This page records a search for the pressure that brings the lattice parameter a of TaSn2Se3S3 (P3m1) to 3.610 Å (tolerance 0.001 Å), using PBE+D3(BJ) as implemented in VASP. The available settings are limited to 0, 0.5, 1 and 1.5 GPa.

At 0 GPa, the initial calculation yields 3.626 Å. The result up to this point is too high. Given that pressure usually shortens the lattice parameters, the setting 1 GPa is taken next, and it gives 3.612 Å. Since the last change was in the correct direction but insufficient, 1.5 GPa is tried next and yields 3.605 Å. The search ends without a setting that satisfies the tolerance. The target, 3.610 Å, falls between the results for the adjacent settings 1 GPa and 1.5 GPa. Of these, 1 GPa comes closest, giving 3.612 Å. Interpolating linearly, the target would be reached at approximately 1.14 GPa.